This section searches 15 crystals that contain zirconium for a formation energy of -0.408 eV/atom within 0.080 eV/atom. Each candidate is calculated in turn with PET-MAD-S 1.6 in UPET. The table below collects the volume per atom of every candidate from earlier calculations.

\begin{tabular}{lr}
\hline
candidate & volume per atom (Å³) \\
\hline
ZrHf2Ti2N5 (I4/mmm) & 11.0 \\
Sr2ZrAs4C (C2/m) & 21.7 \\
ZrSiGe2 (R3m) & 24.7 \\
Zr5Bi4 (P6\_3/mcm) & 23.9 \\
Zr2As2S (P6\_3/mmc) & 22.2 \\
ZrPdPb2 (P4/nmm) & 22.5 \\
ZrTa2 (I4/mmm) & 19.8 \\
Zr2HfNbS8 (C222) & 22.6 \\
ZrTi5N6 (C2/m) & 10.0 \\
Zr3Te2S (R32) & 22.2 \\
Zr4AlSiN2 (P-6m2) & 16.0 \\
ZrHfB2 (Pmc2\_1) & 13.2 \\
ZrTa5C6 (C2/m) & 11.4 \\
ZrNb2CN2 (I4/mmm) & 11.5 \\
Sr3Zr3In2N2 (P-4m2) & 22.7 \\
\hline
\end{tabular}

For crystals that contain zirconium, earlier results link a larger volume per atom to a mostly higher formation energy, and the search relies on this link. We calculate ZrHf2Ti2N5 first and obtain -1.923 eV/atom. The result is too low. A larger volume per atom points to Zr5Bi4, with 23.9 Å³, and the calculation gives -0.415 eV/atom. The value lies within the tolerance, so this is the crystal in question and no further candidates need checking.